This section determines the strain along [010] under uniaxial stress at which MoAs (Pnma) attains a density of 8.66 g/cm³, with a tolerance of 0.01 g/cm³. All runs use r2SCAN in the unnamed code. The settings open to calculation are -0.75, 0, +0.75 and +1.5 %.

We begin at 0 %. The result is 8.72 g/cm³. The current value is too high. Since stretching a crystal usually lowers its density, the setting should move accordingly. The next run uses +0.75 %. Its value is 8.69 g/cm³. A straight line through the last two runs reaches the target at about +1.50 %. The nearest available setting is +1.5 %, and it gives 8.66 g/cm³. This value is close enough to the target of 8.66 g/cm³. No further run is needed.

The following table gathers the runs just described. Their order is the order of execution.

| strain (%) | density (g/cm³) |
|---|---|
| 0 | 8.72 |
| 0.75 | 8.69 |
| 1.5 | 8.66 |